### Search over number of layers for a chosen ionisation energy of PbI2 (P6_3mc)

The task is to find the number of layers at which the ionisation energy of PbI2 (P6_3mc) reaches 6.17 eV, within 0.01 eV. Calculations with PBE+D3(BJ) in GPAW answer this. Calculations are available only at 1, 2, 3 and 4 layers.

At 1 layer, the first run gives 6.32 eV. A value that is too high came from the first run. That run used a setting at the end of the range. The remaining candidates all lie on one side. 2 layers comes next. The result is 6.24 eV. The direction is right, the step too short. The next setting is 3 layers. It yields 6.17 eV. This value is close enough to the target. The search is complete.

The table below lists all runs described above, in the order in which they were made.

| layers | ionisation energy (eV) |
|---|---|
| 1 | 6.32 |
| 2 | 6.24 |
| 3 | 6.17 |